We have 17 films that contain aluminium. We look for one with an electron affinity of 2.557 eV, within 0.090 eV. Each candidate is calculated separately with AM05, using SIESTA. The atomic positions and cells had already been relaxed with PBE. The table lists the band gap for each candidate. These values come from earlier calculations.

| candidate | crystal structure | film | band gap (eV) |
|---|---|---|---|
| Al2InSb3(11-20) | P3m1 | 9.0 Å | 0.9 |
| Al4SbAs2P(11-20) | R3m | 4.1 Å | 1.9 |
| AlH3(11-20) | R-3c | 9.0 Å | 1.7 |
| Al2BiAs(11-20) | P3m1 | 8.6 Å | 1.1 |
| Ga3AlAs4(010) | Cm | 6.1 Å | 0.4 |
| NaAlO2(010) | Pna2_1 | 7.1 Å | 3.1 |
| Al2O3(0001) | R-3c | 4.4 Å | 3.5 |
| Al4GeO8(001) | C2/m | 15.2 Å | 1.8 |
| AlInAs2(11-20) | R3m | 8.4 Å | 1.3 |
| AlGa4As5(010) | Cm | 6.1 Å | 0.4 |
| Al3AsP2(11-20) | P3m1 | 9.9 Å | 0.9 |
| AlGaIn2N4(010) | Cm | 5.0 Å | 0.6 |
| AlGa2InAs4(11-20) | R3m | 8.3 Å | 1.2 |
| Al2In3P5(11-20) | R3m | 4.1 Å | 2.1 |
| AlGaSbAs(11-20) | R3m | 4.2 Å | 1.6 |
| Al2GaAs2P(010) | Imm2 | 12.0 Å | 1.1 |
| GaAl3N4(010) | Cm | 7.9 Å | 2.5 |

To choose, we look at earlier results for films that contain aluminium. There, a smaller electron affinity mostly goes with a larger band gap.

1. We start with AlInAs2(11-20). The result is 3.782 eV.
2. The result lies above the target. So we turn to GaAl3N4(010), which has a larger band gap of 2.5 eV. Its value is 3.156 eV.
3. We are too high. A crystal with a larger band gap should help. NaAlO2(010) has 3.1 eV and gives 2.500 eV.

This matches the target of 2.557 eV, so this crystal is the answer.